Calculations with MACE-MPA-0 in MACE are used to establish the biaxial strain in the (001) plane that gives CdSi2SnO7 (C2) an in-plane stress of 3.049 GPa, to within 0.300 GPa. Runs are limited to the following settings: -1.5, -0.75, +0.75 and +1.5 %.

The search is begun at +0.75 %, where 1.471 GPa is found. The current value being too low, the next setting is taken on the side indicated by the fact that more stretching needs more tensile stress. At +1.5 %, 2.925 GPa is found. With this result inside the tolerance, the search is complete after two runs.